Search over strain along [100] under uniaxial stress for a set transverse strain of Si2GeO6 (C2)

The question is which strain along [100] under uniaxial stress brings the transverse strain of Si2GeO6 (C2) to 0.15 %, within 0.03 %. Calculations with PET-OMAD-S in UPET 0.3.1 answer it. The available settings are -1.5, -0.75, +0.75 and +1.5 %. No others can be run.

At +0.75 %, the first result is -0.15 %.
So far the result is too low. Since a crystal that is stretched in one direction usually shrinks across it, the next setting is -1.5 %. It gave 0.27 %.
The linear estimate from the last two runs is about -0.86 %. The closest setting on offer is -0.75 %. The result is 0.13 %.
This is within the tolerance. The search ends.